I searched for the pressure that gives CoCuAg2 (Pmm2) a density of 10.398 g/cm³, accepting a deviation of 0.040 g/cm³. All runs used PBEsol with GPAW 26.7.0. Please keep in mind that only 0, 3, 6, 9 and 12 GPa can be computed. Intermediate settings are not accessible.

At 0 GPa, the calculation gives 10.040 g/cm³.

Because pressure raises the density, and the current value is too low, the appropriate next step is 6 GPa. The run there gives 10.421 g/cm³. This agrees with 10.398 g/cm³ within the tolerance, so no further runs are needed.